Out of 9 films that contain magnesium, we wanted the one whose ionisation energy is 3.69 eV, give or take 0.09 eV. Each candidate was calculated in turn with r2SCAN, using VASP 6.6.1.

Previous calculations provide the band gap of all candidates, as follows:

| candidate | crystal structure | film | band gap (eV) |
|---|---|---|---|
| BaMgC2O6(11-20) | R-3m | 7.5 Å | 4.44 |
| Mg2Ge(111) | antifluorite | 7.4 Å | 1.02 |
| Mg2Si(311) | antifluorite | 11.4 Å | 0.18 |
| Mg2ZnHgO4(010) | Amm2 | 12.0 Å | 0.84 |
| Mg2C(110) | antifluorite | 15.3 Å | 0.94 |
| MgSiN2(010) | Pna2_1 | 6.5 Å | 3.19 |
| Mg3Zn2CdO6(10-10) | P31m | 14.9 Å | 2.07 |
| Sr2MgWO6(100) | I4/m | 11.1 Å | 2.17 |
| MgZnCd3Te5(11-20) | R3m | 6.8 Å | 2.12 |

The choice is guided by earlier results for films that contain magnesium: in those, a larger band gap mostly came with a higher ionisation energy. For the first run I took MgZnCd3Te5(11-20), and the result is 5.58 eV. The value is too high. Going to a smaller band gap leads to Mg2Si(311) at 0.18 eV, which gives 3.71 eV. That is close enough to 3.69 eV, so the search stops with this crystal.